Which of 11 crystals that contain bismuth has a Young's modulus of 124.36 GPa, within 3.00 GPa? To find out, the Young's modulus is calculated with PBEsol in the unnamed plane-wave code, one candidate at a time.

For every candidate, the volume per atom is known from previous calculations, as the following table shows.

| candidate | volume per atom (Å³) |
|---|---|
| Li3Bi (Fm-3m) | 18.39 |
| Ca6PbBiN2 (Fm-3m) | 22.83 |
| Sc2BiF9 (Cmmm) | 18.53 |
| Pb4Bi2O (I4/mmm) | 28.54 |
| CrBiO3 (R32) | 12.64 |
| BiVO4 (P4/nbm) | 12.47 |
| FeBi2 (I4/mcm) | 22.19 |
| LiMgBi (half-Heusler) | 22.68 |
| InAu3BiSb (P2_1/m) | 22.31 |
| ScFeBi2O6 (R3) | 12.92 |
| CaLiBi (P4/nmm) | 25.78 |

Among crystals that contain bismuth, the volume per atom and the Young's modulus tend to move in opposite directions in earlier results, so a larger volume per atom points to a lower Young's modulus. This helps decide where to look. For FeBi2, the first crystal tried, the result is 71.32 GPa. The value lies below the target. A smaller volume per atom is needed, and ScFeBi2O6, with 12.92 Å³, gives 114.26 GPa. Being too low, the result points towards a smaller volume per atom, so BiVO4 is tried next. Its volume per atom is 12.47 Å³, and it yields 126.41 GPa. That is within the tolerance, so this crystal is the one the search was looking for, found after three runs.